We ask what pressure brings the density of NbMoN2 (P3m1) to 7.58 g/cm³, allowing a deviation of 0.02 g/cm³. The answer is sought through calculations with PBEsol in Quantum ESPRESSO. The calculations, however, can be carried out only at the settings 0, 4, 8 and 12 GPa, and the answer must therefore be sought among these values.

The first run, at 0 GPa, gives 7.32 g/cm³. It is known that pressure raises the density. With the current value too low, this fixes the side on which the search must continue, and the run with 8 GPa returned 7.57 g/cm³. That is close enough to 7.58 g/cm³, so no further run is needed.